The question is at what strain along [001] under uniaxial stress the volume per atom of MgGeO3 (Pnma) reaches 9.376 Å³, to within 0.010 Å³. It is answered by calculations with PBEsol in VASP. We can run at -3, -1.5, 0, +1.5 and +3 % and at no other settings.

First run at 0 %: 9.253 Å³.
Because stretching a crystal usually gives it more volume, and the current value is too low, +1.5 % is the setting to try next. It gives 9.329 Å³.
Drawing a straight line through the last two points puts the target near +2.4 %. We run the nearest available setting, +3 %, and get 9.404 Å³.
No setting hits the target. +1.5 % and +3 % are neighbours and 9.376 Å³ lies between their results, but neither is within the tolerance. Closest is +3 % at 9.404 Å³. A straight line between the two reaches 9.376 Å³ at about +2.4 %.